Among 15 crystals that contain tungsten, one with a formation energy of -0.748 eV/atom, within 0.060 eV/atom, is sought. Calculations use r2SCAN in VASP, one candidate per run.

Earlier calculations provide the following mean nearest-neighbour distances for the candidates.

| candidate | mean nearest-neighbour distance (Å) |
|---|---|
| RhW (Pmma) | 2.709 |
| Ti2VWSe8 (Cmm2) | 2.489 |
| IrRuW2O8 (Cmm2) | 1.945 |
| Pt2WSnS8 (C2/m) | 2.421 |
| IrW (Pmma) | 2.726 |
| CoW2Si3Ge3 (I4mm) | 2.503 |
| Ti3Al2W3C4 (P-3m1) | 2.226 |
| TaRuWMo (F-43m) | 2.729 |
| Sr2FeWSe6 (Fm-3m) | 2.706 |
| TiTa2WSi4 (Pmm2) | 2.611 |
| Ti2Ta4WC7 (Cm) | 2.172 |
| WSi2GeO8 (P3) | 1.650 |
| Ta2W4CN5 (P3m1) | 2.194 |
| Nb2WMo2 (R-3m) | 2.752 |
| Ta2PtW (P4/mmm) | 2.792 |

In earlier results for crystals that contain tungsten, the mean nearest-neighbour distance and the formation energy mostly rise together. A candidate with a larger mean nearest-neighbour distance is therefore expected to have a higher formation energy. TiTa2WSi4 is calculated first and gives -0.228 eV/atom. To bring the value down, Ti3Al2W3C4 (mean nearest-neighbour distance 2.226 Å, so smaller) is tried: -0.560 eV/atom. Estimating linearly, the target corresponds to a mean nearest-neighbour distance of about 2.008 Å. IrRuW2O8, at 1.945 Å, is run next and gives -1.639 eV/atom. A straight-line estimate gives a mean nearest-neighbour distance of about 2.177 Å. Of the remaining candidates, Ti2Ta4WC7 at 2.172 Å is nearest. Result: -0.736 eV/atom. The result lies within the tolerance, so the search stops at this crystal.